The task is to find, among 13 crystals of four elements, one with an effective hole mass within 0.1 mₑ of 1.6 mₑ. Each candidate requires a separate TPSS calculation in VASP 6.6.1. The geometries were taken from a prior relaxation with PBE. Known band gap of the candidates (earlier calculations):

```
candidate   structure  band gap (eV)
AlGa3As2P2        R3m           1.11
AlIn3As2P2        R3m           0.47
SrTi2SnO6        Amm2           1.86
TiCdSbN          P3m1           0.50
MgMnSeS          Pmm2           1.09
YGa2B3N6         P3m1           0.90
HfSi2GeO8         P-1           2.65
ZrHf2Pb3O9         Pm           2.64
Al3InB2N6        P3m1           0.89
Al2InAs2P        Imm2           1.53
Sr2HfSnO6        P4/m           3.40
AlGaInAs3        Imm2           0.44
AlGaIn2P4         R3m           0.96
```

Among crystals of four elements, a larger band gap has in earlier results mostly gone with a larger effective hole mass. The choice of candidates follows this rule. The first candidate is MgMnSeS, with an effective hole mass of 0.5 mₑ. The value is below the target, which calls for a larger band gap. HfSi2GeO8, at 2.65 eV, gives 1.6 mₑ. The tolerance is met, and this crystal is the one looked for. The search took two runs.